We search among 10 crystals that contain indium for one with a Young's modulus of 273 GPa within 6 GPa, computing one candidate at a time with SevenNet-l3i5 in SevenNet.

We take the volume per atom of each candidate from earlier calculations and collect it in the table below.

```json
[
  {"candidate": "ZnGa2In2CuO8 (Pm)", "volume per atom (Å³)": 12.1},
  {"candidate": "ScInO3 (C2/m)", "volume per atom (Å³)": 13.1},
  {"candidate": "InAs (wurtzite)", "volume per atom (Å³)": 29.5},
  {"candidate": "Al2GaInS6 (R3)", "volume per atom (Å³)": 19.2},
  {"candidate": "YScInN3 (P3m1)", "volume per atom (Å³)": 13.1},
  {"candidate": "TaNb2In (P2/c)", "volume per atom (Å³)": 19.8},
  {"candidate": "YScInN3 (Imm2)", "volume per atom (Å³)": 13.2},
  {"candidate": "AlGa2InO6 (Pm)", "volume per atom (Å³)": 11.5},
  {"candidate": "Al3InO6 (R3)", "volume per atom (Å³)": 9.7},
  {"candidate": "InN (wurtzite)", "volume per atom (Å³)": 16.1}
]
```

Among crystals that contain indium, a larger volume per atom has mostly gone together with a lower Young's modulus in earlier results, and the search makes use of this.

Candidate one is Al2GaInS6, which yields 80 GPa. Since the result is too low, we go to a smaller volume per atom: Al3InO6, at 9.7 Å³, gives 270 GPa. The result lies within the tolerance. We take this crystal as the answer and end the search.